We have 10 crystals with the rock-salt structure and want one whose volume per atom is 24.264 Å³, plus or minus 0.500 Å³. One candidate at a time, we calculate it with PET-OMAD-S+D3(BJ) in UPET 0.3.1.

The table gives the mean atomic mass for each candidate, which we have already.

```
candidate  mean atomic mass (u)
LiBr                      43.42
AgI                      117.39
SrO                       51.81
LiCl                      21.20
YN                        51.46
KF                        29.05
NaF                       20.99
NaBr                      51.45
LiF                       12.97
MgTe                      75.95
```

The choice is guided by earlier results for crystals with the rock-salt structure, in which a higher mean atomic mass mostly came with a larger volume per atom.

So we try LiBr first, and the volume per atom is 18.677 Å³.

The value is below the target, so we move to MgTe, with its higher mean atomic mass of 75.95 u. It gives 24.479 Å³.

This result falls within the tolerance, which makes this crystal the one being looked for.